### Crystals that contain aluminium: looking for a chosen minimum direct gap

The aim is to find, among 12 crystals that contain aluminium, one whose minimum direct gap is 4.8 eV to within 0.1 eV. Each candidate is calculated in turn with HSE06@PBE, using GPAW 26.7.0. For the structures, we relied on a prior relaxation with r2SCAN.

The table below lists the mean atomic mass of each candidate, which is already known.

| candidate | mean atomic mass (u) |
|---|---|
| AlGa5N6 (R3) | 38.3 |
| Al4CO4 (Cmc2_1) | 20.4 |
| Al2Ga2InAs5 (Cm) | 68.3 |
| AlGaIn2O6 (Cm) | 42.2 |
| Al6Sb5As (Cm) | 70.5 |
| NbAlO4 (Pbcn) | 30.6 |
| Sr2NbAlO6 (P4/mmm) | 39.1 |
| AlGa2As3 (Cm) | 65.2 |
| MgAlInO4 (Imma) | 32.9 |
| Al4AsP3 (Cm) | 34.5 |
| Al2Ga2InN5 (Cm) | 37.8 |
| AlGaIn2P4 (P-4m2) | 56.3 |

For crystals that contain aluminium, earlier calculations suggest that the mean atomic mass and the minimum direct gap tend to move in opposite directions: a higher mean atomic mass mostly means a smaller minimum direct gap. That guides which candidate to try.

We start with Al6Sb5As, which gives a minimum direct gap of 1.7 eV. Too low a value calls for a lower mean atomic mass. The candidate NbAlO4, with 30.6 u, is calculated next and gives 4.8 eV. That meets the target: NbAlO4 gives 4.8 eV, close enough to 4.8 eV. This took two runs.